This part of the data set asks at which thickness of a hydrogen-capped film with (110) faces the ionisation energy of SiC (zinc blende) reaches 5.696 eV, within 0.006 eV. The answer comes from calculations with HSE06@PBE in GPAW 26.7.0. Before these calculations, all structures were relaxed with a different method, PBEsol. Within this data set, results can only be looked up at 4.6, 7.7, 10.8 and 13.9 Å.

Starting at 4.6 Å, the calculation gives 5.883 eV. The first run used a setting at one end of the available range, and its value came out too high. Only settings on one side of it remain, so the next run uses 7.7 Å. It gives 5.740 eV. That moved toward the target without reaching it. Going further, to 13.9 Å, gives 5.684 eV. Since the results at 7.7 Å and 13.9 Å lie on either side of the target, a run is made at 10.8 Å in between. The result is 5.700 eV. This meets the target of 5.696 eV within the tolerance. The search took four runs in total.